**A search over the pressure for a wanted volume per atom of NbC (rock salt)**

At which pressure does the volume per atom of NbC (rock salt) reach 10.858 Å³, within 0.010 Å³? This is answered by calculations with PET-OMAD-S in UPET 0.3.1. Within this protocol, a run can be made at each of 0, 2, 4 and 6 GPa, and at no setting outside this list.

A first calculation at 6 GPa returns 10.789 Å³. So far the result is too low. It is known that pressure lowers the volume per atom. The search therefore continues with 4 GPa, and the calculation returns 10.865 Å³. That is within the tolerance, and no further run is needed.